For MgZnO2 (P-4m2), the shear strain between [100] and [001] giving a band gap of 3.902 eV (within 0.005 eV) is determined by G0W0@PBE calculations in VASP 6.6.1. The crystal structures were relaxed beforehand with LDA. Results can be obtained for 0, +1.8, +3.6 and +5.4 %, but not for intermediate or other settings.

We start at +5.4 % and obtain 3.816 eV.
With the value of the first run too low at the extreme setting, the search can proceed in one direction only. It continues with +3.6 %, giving 3.868 eV.
Fitting a straight line to the last two runs puts the target near +2.4 %. At +1.8 %, the nearest available setting, the result is 3.905 eV.
The result is within tolerance, which ends the search after three runs.